Among 11 crystals of 5 elements, one with a band gap of 1.857 eV (tolerance 0.200 eV) is sought. Candidates are calculated one after the other with r2SCAN in VASP 6.6.1. These calculations start from structures that had previously been relaxed with PBE.

The mean atomic mass of each candidate is already known and is listed in the following table.

| candidate | structure | mean atomic mass (u) |
|---|---|---|
| Sc2AlGaIn2N6 | Cm | 42 |
| YMn6Si2Ge2Sn2 | P6/mmm | 66 |
| Cs2InSbBrCl5 | I4mm | 76 |
| Ba2Zr2TiPbO9 | P3m1 | 57 |
| Al2In2Sb2AsP | Pmm2 | 79 |
| SrLiLaHf3O9 | P3m1 | 61 |
| MgZnCd2Sn4O12 | R3 | 49 |
| Hf2TaNbC2N2 | R3m | 85 |
| ScZn2Al2InO8 | Pm | 34 |
| SrNbCrSnO6 | F-43m | 45 |
| Ba2CaZrHf2O9 | Amm2 | 60 |

Among crystals of 5 elements, a higher mean atomic mass has mostly gone together with a smaller band gap in earlier results. The search uses this as a guide. For Al2In2Sb2AsP, the first crystal calculated, the result is 0.480 eV. Since the value is too low, the next candidate is YMn6Si2Ge2Sn2, with a lower mean atomic mass of 66 u. Its result is 0.000 eV. The step to YMn6Si2Ge2Sn2 increased the distance to the target. Clearly the mean atomic mass does not account for everything, so we continue. To bring the value up, we go to a lower mean atomic mass. The candidate SrNbCrSnO6, at 45 u, gives 1.640 eV. From a linear estimate through the last two results, the target lies near a mean atomic mass of 42 u. The closest remaining candidate is Sc2AlGaIn2N6, at 42 u, which gives 2.054 eV. Since this is within the tolerance of the target, no further crystals need to be examined.